## Searching crystals that contain gallium for a given volume per atom

Which of 14 crystals that contain gallium has a volume per atom of 24.8 Å³, within 0.8 Å³? To answer this, the candidates are calculated one at a time with PET-OMat-S in UPET 0.3.1.

The candidates and their known values of mean atomic mass are shown below.

| candidate | structure | mean atomic mass (u) |
|---|---|---|
| SrCaGa2H2F8 | I4/mmm | 30.1 |
| NaGaS2 | I4/mcm | 39.2 |
| Ga3In2Sb5 | R3m | 104.8 |
| GaAuTe2 | I-42d | 130.5 |
| Y3GaN4 | P-43m | 49.1 |
| Ga2In2AsP3 | Fmm2 | 67.1 |
| Zn3Ga2Pt3 | Pmm2 | 115.1 |
| GaCu4AsO8 | I-4m2 | 37.6 |
| GaNiCuPd | F-43m | 74.6 |
| AlGaIn3As4P | Cm | 77.2 |
| GaBSb2 | P-4m2 | 81.0 |
| Sc2AlGa2N5 | R3m | 32.6 |
| Hf6Ga2Mo | P-62m | 145.1 |
| MnGaS2I | P2/m | 63.1 |

The choice is guided by earlier results. For crystals that contain gallium, those with a higher mean atomic mass mostly show a larger volume per atom.

The search starts with GaAuTe2. It gives 31.3 Å³.

Since this is too high, Ga3In2Sb5 is chosen next. Its mean atomic mass, 104.8 u, is lower. It gives 32.7 Å³.

The value for Ga3In2Sb5 does not follow the rule of thumb. It moved away from the target. Other factors besides the mean atomic mass matter. The search continues. Because the result lies above the target, the choice falls on a crystal with a lower mean atomic mass, namely MnGaS2I (63.1 u). The calculated value is 25.2 Å³.

That matches the target. No further crystal needs to be checked.